We look for the biaxial strain in the (010) plane that gives Mg3Al2N4 (C2/c) a volume per atom of 10.761 Å³, to within 0.020 Å³, using PBEsol in VASP 6.6.1. The setup allows runs at -2.25, -1.5, -0.75 and 0 % and at no other settings.

We begin with 0 %, which yields 10.801 Å³. The value so far is too high. Since stretching a crystal usually gives it more volume, the next run moves to -0.75 %, which gives 10.713 Å³. The available settings offer no match. -0.75 % and 0 % are neighbours whose results enclose 10.761 Å³, and both miss it by more than the tolerance. The nearest is 0 %, which gives 10.801 Å³, and a straight line between the results crosses the target near -0.34 %.